# Finding the share of P replaced by As at which GaP (zinc blende) reaches a target mean nearest-neighbour distance

To answer at which share of P replaced by As the mean nearest-neighbour distance of GaP (zinc blende) reaches 2.4077 Å within 0.0030 Å, runs with PBE in GPAW are carried out. Within this work, runs are possible at 0, 25, 50, 75 and 100 % and at no other settings.

First, 50 % is tried, giving 2.4348 Å. The value is too high. Which way to move is not yet known from one run, so 75 % is tried next and gives 2.4515 Å. The last two runs, joined by a straight line, place the target at about 9 %. At 0 %, the nearest setting to that, the result is 2.4010 Å. The target lies between the results at 0 % and 50 %, so the next run is at 25 %, between the two. It gives 2.4179 Å. Between the neighbouring settings 0 % and 25 %, the results bracket the target of 2.4077 Å without either falling inside the tolerance. The search therefore finds no suitable setting. Closest is 0 %, which gives 2.4010 Å, and a straight line between the two results meets the target at about 10 %.